At what share of F replaced by Cl does the volume per atom of BiF3 (ReO3 type) come to 33.847 Å³, within 0.800 Å³? To answer this, we ran calculations with PBE in CP2K at a sequence of settings. Only the settings 0, 33.3, 66.7, 83.3 and 100 % were available for runs, and no values between them have been computed.

Our starting point was 100 %, where the calculation gave 40.764 Å³. After the first run, made at an extreme of the range, came out too high, the direction of the search was fixed, and the following run at 66.7 % produced 34.239 Å³. Since this is within the tolerance, the search was complete.